The task here is to find, among 10 crystals of space group R3c that contain oxygen, a crystal whose volume per atom is 10.04 Å³ within 0.10 Å³. Each candidate is calculated in turn with r2SCAN in the unnamed code.

As a guide, the following table lists the known mean atomic mass of each candidate.

\begin{tabular}{lr}
\hline
candidate & mean atomic mass (u) \\
\hline
ZnSnO3 & 46 \\
GaInO3 & 47 \\
AlBiO3 & 57 \\
TiNiO3 & 31 \\
Ag3AsO4 & 58 \\
HfCdO3 & 68 \\
YInO3 & 50 \\
TiCrO3 & 30 \\
ZnSiO3 & 28 \\
AlInO3 & 38 \\
\hline
\end{tabular}

We know from earlier results that, within crystals of space group R3c that contain oxygen, a higher mean atomic mass usually comes with a larger volume per atom, and we let this guide the choice.

The first candidate is GaInO3. Its volume per atom is 10.99 Å³. Too high. Following the rule of thumb, we move to a lower mean atomic mass and calculate ZnSnO3 (46 u), which gives 11.24 Å³. For ZnSnO3 the value has moved the wrong way, although the mean atomic mass suggested otherwise. This is a reminder that the mean atomic mass is only a rough guide, and the search continues. We are above the target, so a crystal with a lower mean atomic mass comes next. For AlInO3, with 38 u, the value is 10.17 Å³. To bring the value down, the next candidate is TiNiO3, with a lower mean atomic mass, namely 31 u. Its result is 10.00 Å³. This crystal therefore meets the target of 10.04 Å³ within the tolerance, and the search ends after four runs.